We search 8 crystals of space group I4/mcm for a minimum direct gap of 1.447 eV, within 0.040 eV, calculating one candidate after another with LDA in GPAW 26.7.0. The crystal structures were relaxed beforehand with PBE, a different method from the one used here.

Listed below is the known mean atomic mass for each of the candidates.

| candidate | mean atomic mass (u) |
|---|---|
| CsPbBr3 | 115.96 |
| MgHfO3 | 50.16 |
| ScAlO3 | 23.99 |
| YAlO3 | 32.78 |
| CsPbI3 | 144.16 |
| CsPbCl3 | 89.29 |
| MgTiO3 | 24.03 |
| MgGeO3 | 28.99 |

We can use what is known for crystals of space group I4/mcm. In earlier results, those with a higher mean atomic mass mostly had a smaller minimum direct gap, so that is how we pick.

For MgHfO3, the first candidate, the minimum direct gap is 1.999 eV. That is too high, so the next pick has a higher mean atomic mass: CsPbBr3, at 115.96 u. It gives 1.738 eV. Too high. We move to a higher mean atomic mass and take CsPbI3, with 144.16 u, which gives 1.451 eV. So this crystal is the one we were looking for.